Search over share of Al replaced by Ga for MgAl2O4 (spinel). Goal: bulk modulus 201 GPa ± 1 GPa. Each run uses HSE06 in VASP. Runs are available only at 0, 25, 75 and 100 %.

The first run, at 25 %, gives 199 GPa. Below target, direction not yet known. A second run at 0 % yields 204 GPa. The search stops with no accepted setting. The results for 0 % and 25 %, which are neighbouring settings, enclose the target of 201 GPa, but both miss the tolerance. 25 % gives the nearest value, 199 GPa. A linear estimate places the target near 15 %.